Using CP2K 2026.2 at the PBE level, we calculate the density of 8 crystals of space group P-6m2 one at a time until a value of 5.7 g/cm³, within 0.3 g/cm³, is found. The candidates and their known values of the mean atomic mass are given in the following table.

| candidate | mean atomic mass (u) |
|---|---|
| V2SeS | 53.2 |
| HfTa2NbN4 | 86.2 |
| Ti2TaC3 | 52.1 |
| Zr4ZnGeC2 | 65.9 |
| Au2PdSn | 154.8 |
| HfW5N6 | 98.5 |
| Mg3CdS4 | 39.2 |
| Y2Te2S | 93.0 |

Earlier results for crystals of space group P-6m2 indicate that those with a higher mean atomic mass mostly also have a higher density, and this trend guides the choice of candidates.

For the first candidate, HfW5N6, the calculated density is 15.7 g/cm³. As this exceeds the target, a crystal with a lower mean atomic mass is chosen next: Mg3CdS4, with 39.2 u, which gives 2.8 g/cm³. Joining the two most recent results with a straight line indicates a mean atomic mass of roughly 52.5 u. Ti2TaC3, at 52.1 u, is the closest remaining choice and returns 6.9 g/cm³. The search concludes without identifying a suitable crystal. The data gathered so far, together with the search criterion, place the required mean atomic mass in the range 39.2 u to 52.1 u, yet no candidate still awaiting calculation lies in this range. The nearest value, 6.9 g/cm³, belongs to Ti2TaC3.